Finding a wanted density among crystals that contain magnesium

We search 13 crystals that contain magnesium for one with a density of 2.3 g/cm³ to within 0.2 g/cm³, running PET-OMAD-S calculations in UPET one candidate at a time.

Here are the candidates together with their known mean atomic mass.

| candidate | mean atomic mass (u) |
|---|---|
| Mg2Cd2P2BrCl (C2) | 56.34 |
| Mg4SiPb (P4/mmm) | 55.42 |
| MgZn2N2 (P-3m1) | 36.62 |
| Rb2MgZnF6 (P4/mmm) | 37.46 |
| MgZn3Se2S2 (C2) | 55.31 |
| Mg2SeS (Pmmn) | 39.91 |
| Ca2Mg4Bi3P (P3m1) | 83.53 |
| MgAl (P4/mmm) | 25.64 |
| MgCu4Sn (F-43m) | 66.20 |
| Mg6SiTe2C (Fm-3m) | 44.11 |
| Mg4Cu4SnSb3 (P-43m) | 69.62 |
| SrMg2 (Cmcm) | 45.41 |
| MgAuPt4 (P-6) | 166.93 |

In earlier results for crystals that contain magnesium, mean atomic mass and density mostly rise together: a higher mean atomic mass tends to mean a higher density. We start with Mg4Cu4SnSb3, whose density comes out as 6.0 g/cm³. That is too high, so the next candidate should have a lower mean atomic mass: Rb2MgZnF6, with 37.46 u. It gives 4.6 g/cm³. Too high. We move to MgAl, whose mean atomic mass is lower at 25.64 u, and get 2.3 g/cm³. This is close enough, so the search ends with this crystal after three runs.